I look for a mean nearest-neighbour distance of 2.41 Å, within 0.02 Å, among 11 crystals of space group P4/mmm. Each candidate is calculated separately with r2SCAN in the unnamed code. The mean atomic mass of each candidate is already known:

| candidate | mean atomic mass (u) |
|---|---|
| KCu4S3 | 48.68 |
| CeSnO4 | 53.80 |
| SrSc2HfO6 | 45.20 |
| SrSc2TiO6 | 32.14 |
| HfInN2 | 80.33 |
| FePd3 | 93.78 |
| SrCaF4 | 33.95 |
| FePt3 | 160.27 |
| AlInIr6 | 161.89 |
| HfVN2 | 64.36 |
| SrSc2ZrO6 | 36.48 |

For crystals of space group P4/mmm, I know from earlier results that the mean nearest-neighbour distance is mostly larger when the mean atomic mass is higher. I pick candidates accordingly.

I begin with FePt3 and get a mean nearest-neighbour distance of 2.74 Å.

Too high. Moving to a lower mean atomic mass, the next choice is FePd3 (93.78 u), which yields 2.72 Å.

That is above the target. Next is SrCaF4, with a lower mean atomic mass of 33.95 u. Result: 2.41 Å.

So this is the one, and I stop here.